To find the biaxial strain in the (001) plane at which CsCdCl3 (cubic perovskite) has a volume per atom of 29.4 Å³ (within 0.1 Å³), I ran a series of PBEsol calculations with VASP 6.6.1. Only 0, +1, +2 and +3 % are available as settings for the runs.

The search begins at 0 %, which gives 28.3 Å³.

Because stretching a crystal usually gives it more volume, a result that is too low points toward +2 %. Running that setting gives 29.0 Å³.

A linear estimate from the last two results points to roughly +3.1 %. Running at +3 %, the nearest setting to that, gives 29.4 Å³.

That falls within the tolerance, so no further runs are needed.